## Pressure that gives CsCl (rock salt) the wanted volume per atom

The goal is a volume per atom of 37.9 Å³ for CsCl (rock salt), within 0.3 Å³. The setting varied is the pressure. Calculations use PBE+D3(BJ) in Quantum ESPRESSO 7.5. Only the settings 0, 1, 2, 3 and 4 GPa are available for runs.

The starting setting is 0 GPa. The calculated value there is 42.2 Å³.

The current value is too high. It is known that pressure lowers the volume per atom. The search therefore moves to 1 GPa, which gives 39.7 Å³.

Fitting a straight line to the last two runs gives an estimate of 1.7 GPa. The run is made at 2 GPa, the nearest available setting. The result is 37.9 Å³.

The result is close enough to the target. The search finishes after three runs.